## Finding the biaxial strain in the (0001) plane that gives YSc4N5 (R-3m) its wanted density

Which biaxial strain in the (0001) plane gives YSc4N5 (R-3m) a density of 4.994 g/cm³, within 0.020 g/cm³, is the question here, and calculations with PBEsol in VASP settle it. We restrict the runs to -4.5, -3, -1.5 and 0 %, and no intermediate settings are computed.

A first run at 0 % returns 4.771 g/cm³.

The search now has a value that is too low. Because stretching a crystal usually lowers its density, it turns to -1.5 %, and this run produces 4.882 g/cm³.

A linear estimate places the target at about -3.0 %. Taking the nearest available setting, -3 %, we obtain 4.999 g/cm³.

This meets the target of 4.994 g/cm³ within the tolerance, so no further runs are needed.